## Screening crystals of space group Cm that contain phosphorus for a chosen formation energy

With PBEsol in VASP 6.6.1, the formation energy of 13 crystals of space group Cm that contain phosphorus is calculated in turn to find one within 0.010 eV/atom of -0.237 eV/atom. The mean atomic mass of each candidate is already known:

```
candidate,mean atomic mass (u)
Al3In3Sb2As2P2,73
Al5In2Sb4AsP2,71
Ga2AsP,61
Al2AsP,40
AlInAsP,62
Al7InSb4As2P2,63
AlGa4SbAs3P,68
In2AsP,84
Ga3BP3N,41
AlGa5P3N3,43
GaIn4BAs3P3,71
AlGaIn2P4,56
Al3Ga2In3P3N5,45
```

Among crystals of space group Cm that contain phosphorus, a higher mean atomic mass mostly goes with a higher formation energy, according to earlier results. The search uses this.

Calculated first, Al3Ga2In3P3N5 gives -0.341 eV/atom.

Too low. Moving to a higher mean atomic mass, the next candidate is AlGaIn2P4 (56 u), which yields -0.329 eV/atom.

That is too low, so a crystal with a higher mean atomic mass comes next: AlGa4SbAs3P, with 68 u. It gives -0.293 eV/atom.

The value is too low, so Al3In3Sb2As2P2 is tried next for its higher mean atomic mass of 73 u. It gives -0.229 eV/atom.

The search therefore ends here with the crystal sought.